Results of the volume per atom search over crystals of space group P4/mmm that contain molybdenum

Which of the 13 crystals of space group P4/mmm that contain molybdenum has a volume per atom of 16.34 Å³, give or take 0.20 Å³? I checked one candidate at a time with r2SCAN calculations in the unnamed code. The table gives the mean atomic mass, known beforehand, for each candidate.

| candidate | mean atomic mass (u) |
|---|---|
| MnNi2PtMo4 | 94 |
| NbPtMo2 | 120 |
| Ru3MoSi2 | 76 |
| Ta3WMo2 | 153 |
| Al5RhMo2 | 54 |
| TaMoC2 | 75 |
| TaMo5 | 110 |
| PtMo | 146 |
| K2RuMoO6 | 37 |
| TiMoN2 | 43 |
| Nb5WMo4 | 103 |
| Ta2NbMo3 | 124 |
| RhMo | 99 |

To choose, I relied on what earlier results show for crystals of space group P4/mmm that contain molybdenum: where the mean atomic mass is higher, the volume per atom is mostly larger too. First up was TaMo5, with a result of 15.98 Å³. To bring the value up, I chose NbPtMo2, with a higher mean atomic mass of 120 u, and it gave 16.01 Å³. That is too low, so the next candidate needed a higher mean atomic mass: Ta2NbMo3, with 124 u. It gave 16.63 Å³. The search has come to an end without a match. Going by the results so far and the rule that guided the search, the crystal we want should have a mean atomic mass between 120 u and 124 u, but none of the untried candidates falls in that range. The closest I got was Ta2NbMo3, at 16.63 Å³.